## Tuning the minimum direct gap of W2Mo2SeS7 (P3m1) through the biaxial strain in the (0001) plane

Our aim is a minimum direct gap of 1.668 eV for W2Mo2SeS7 (P3m1), within 0.010 eV, by choosing the biaxial strain in the (0001) plane. We find the right setting through PBE+D3(BJ) calculations done with GPAW 26.7.0. For this question, results are available only for -1.5, -1, -0.5 and 0 %.

At -1.5 %, the first calculation yields 1.729 eV. Too high at the first, end-of-range setting. That leaves settings on one side only. The next, -1 %, gives 1.663 eV. With this, the target of 1.668 eV is met within the tolerance, and we stop.